### A target minimum direct gap among crystals of four elements

The workflow calculates the minimum direct gap of 10 crystals of four elements, one at a time. It stops when a result lies within 0.10 eV of 1.91 eV. The calculations use r2SCAN in VASP.

The table below gives the known mean atomic mass of each candidate.

| candidate | structure | mean atomic mass (u) |
|---|---|---|
| AlB4As4N | R3m | 38.4 |
| Na3SbSeS3 | R3m | 45.7 |
| Ga4SbAs2P | Pm | 72.7 |
| Y2Sc3Al3N8 | Cm | 31.6 |
| SrTi2PbO6 | Amm2 | 48.7 |
| Cs2TaNbO6 | Fm-3m | 63.6 |
| Zr2Sn2SeS7 | Cm | 60.3 |
| BaZrB2O6 | R-3 | 34.6 |
| Al4CN2O | I-42m | 20.5 |
| AlTlAsP | R3m | 84.3 |

Earlier results for crystals of four elements show that those with a higher mean atomic mass mostly have a smaller minimum direct gap. This guides the choice of candidates.

Candidate one is AlTlAsP. It yields 0.49 eV.

The target is higher than this result. The next choice is Cs2TaNbO6, whose mean atomic mass is lower, at 63.6 u. It gives 1.94 eV.

This crystal is the one that was looked for. The search ends here.